On the biaxial strain in the (010) plane required for a prescribed volume per atom of FeSe2 (Pnnm)

This section determines the biaxial strain in the (010) plane at which the volume per atom of FeSe2 (Pnnm) equals 17.0 Å³ to within 0.1 Å³, using PBE calculations in GPAW. Within the present scheme, calculations are possible exclusively at -1, 0, +1 and +2 %.

The initial run is made at 0 % and yields 16.7 Å³. The current value is too low. It is known that stretching a crystal usually gives it more volume. The search therefore moves to +2 %, which yields 17.3 Å³. A linear estimate from the last two runs gives about +1.0 %. Since +1 % is the nearest available setting, it is used next, yielding 17.0 Å³. Since this is within the tolerance, the search terminates here, having required three runs.